Take GaCo (CsCl type). Which biaxial strain in the (110) plane gives it a maximum zone-centre phonon frequency without LO shift of 202 cm⁻¹, to within 1 cm⁻¹? We'll find out by running SevenNet-0 in SevenNet 0.13.0. The choices are 0, +1, +2 and +3 %. Those are the only settings we can run.

First run: 0 %. Result: 193 cm⁻¹. The first run used the extreme setting. Its value came out too low. That leaves one direction. We try +2 % and get 202 cm⁻¹. This one is within the tolerance. So we are finished. It took two runs.